Which of these 10 crystals that contain bismuth has a minimum direct gap of 0.42 eV, within 0.06 eV? To find out, we calculate the minimum direct gap candidate by candidate, with G0W0@PBEsol in VASP. We take the crystal structures as relaxed earlier with PBE+D3(BJ). Below, the candidates are listed with their mean atomic mass, which we know beforehand.

| candidate | structure | mean atomic mass (u) |
|---|---|---|
| Bi2S3 | R-3m | 102.83 |
| BiIO | P4/nmm | 117.29 |
| Bi2Te2Se | R3m | 150.43 |
| BiSbTe2S | R3m | 123.60 |
| BiTeCl | P6_3mc | 124.01 |
| YBiTeO2 | I4mm | 91.50 |
| Bi2Te3 | R-3m | 160.15 |
| BiSbTeSe2 | R3m | 123.26 |
| BiAsTeSe2 | R3m | 113.89 |
| ScBiTeSe2 | R3m | 107.90 |

In earlier results for crystals that contain bismuth, crystals whose mean atomic mass is higher mostly have a minimum direct gap that is smaller. This gives us a reasonable order in which to try the candidates.

1. For BiIO, the first crystal we calculate, the minimum direct gap is 2.70 eV.
2. This is too high, so we turn to a crystal with a higher mean atomic mass: Bi2Te3, whose mean atomic mass is 160.15 u. It gives 0.45 eV.

That matches the target of 0.42 eV, so this is the crystal we wanted, and the search is complete after two runs.